Which of the crystals that contain gallium has the wanted volume per atom

Problem: which of 12 crystals that contain gallium has a volume per atom of 15.73 Å³, to within 0.70 Å³? We calculate the volume per atom with PET-OMat-S in UPET 0.3.1, one candidate at a time. For each candidate we already have the mean atomic mass, which is shown here.

| candidate | mean atomic mass (u) |
|---|---|
| AlGaPN (Pmc2_1) | 35.4 |
| GaInSbN (Pm) | 80.1 |
| GaBiO3 (R3c) | 65.3 |
| AlGa3As3P (Pm) | 61.5 |
| Nd2GaAu2Bi (P-6m2) | 160.2 |
| AlGaIn4Sb4As2 (Cm) | 99.4 |
| GaNi6SnP (P-6) | 63.5 |
| GaInN2 (P4/mmm) | 53.1 |
| BaScGa8 (C2/m) | 74.0 |
| AlGa2Sb3 (Pm) | 88.6 |
| GaAg (CsCl type) | 88.8 |
| TiGaNiRu (P4mm) | 69.3 |

Among crystals that contain gallium, a higher mean atomic mass has so far mostly gone with a larger volume per atom. This guides the choice of the next candidate. For AlGa3As3P, the first crystal we calculate, the volume per atom is 22.99 Å³. The value exceeds the target. Next is AlGaPN, with a lower mean atomic mass, namely 35.4 u. The calculation gives 15.40 Å³. This is the crystal that meets the target of 15.73 Å³, so the search is complete.